The question addressed is which biaxial strain in the (001) plane brings the volume per atom of LaAlO3 (cubic perovskite) to 10.85 Å³, within 0.02 Å³. Answers are obtained from PBEsol calculations carried out in VASP 6.6.1. Within this study, a crystal can be evaluated at 0, +0.8, +1.6 and +2.4 % only.

A first calculation is made at 0 % and returns 10.73 Å³.

So far the value is too low. It is known that stretching a crystal usually gives it more volume. The search therefore moves to +0.8 %, and the result is 10.84 Å³.

With this result inside the tolerance, the search is complete after two runs.